The aim was to find the strain along [110] under uniaxial stress that brings the volume per atom of TiCr2WC2 (P4mm) to 10.673 Å³, within a tolerance of 0.010 Å³, on the basis of PBEsol calculations carried out in VASP. Runs can be carried out only at -1.5, -0.75, 0, +0.75 and +1.5 %, with no intermediate settings.

We began at 0 %, which yields 10.654 Å³. So far the value is too low. It is known that stretching a crystal usually gives it more volume, and the search therefore continues with +0.75 %, for which we obtain 10.706 Å³. The target of 10.673 Å³ lies between the results for the neighbouring settings 0 % and +0.75 %, but neither result is within the tolerance. The closer of the two is 0 %, with 10.654 Å³, and a straight line between the two results reaches the target at about +0.27 %.